We searched among 10 crystals that contain calcium for one with a formation energy of -1.772 eV/atom, within 0.080 eV/atom, calculating the formation energy of one candidate at a time with PBEsol in VASP. Before the search, we gathered the volume per atom of each candidate from earlier calculations:

```
candidate   structure  volume per atom (Å³)
SrCa3S4         Pm-3m                23.581
Ca2NbSnO6        Pmm2                13.261
Ca3BiAs2P       P-6m2                35.043
BaCaCr2O6      P4/mmm                11.054
CaLi4N2      I4_1/amd                12.633
CaSn2PbSe6     P4/mmm                28.407
Ca3In2P4         Pnnm                23.233
CaTiSb2S6          R3                22.940
CaHfAl2O6        Imm2                 9.880
CaLiO2         P4/mmm                11.267
```

Earlier data on crystals that contain calcium showed a larger volume per atom mostly paired with a higher formation energy. The next candidate was chosen with this in mind.

For the first candidate, CaSn2PbSe6, the calculation gave -0.281 eV/atom.

Being too high, the result led to the choice of Ca2NbSnO6, a crystal with a smaller volume per atom of 13.261 Å³, which yielded -2.522 eV/atom.

The last value fell short of the target, so CaTiSb2S6, with its larger volume per atom of 22.940 Å³, was calculated next, giving -0.915 eV/atom.

After three runs, the search was stopped. The results gathered and the guiding rule placed the volume per atom of the wanted crystal between 13.261 Å³ and 22.940 Å³, but no remaining candidate had a value there. Of the crystals computed, Ca2NbSnO6 came closest, with -2.522 eV/atom.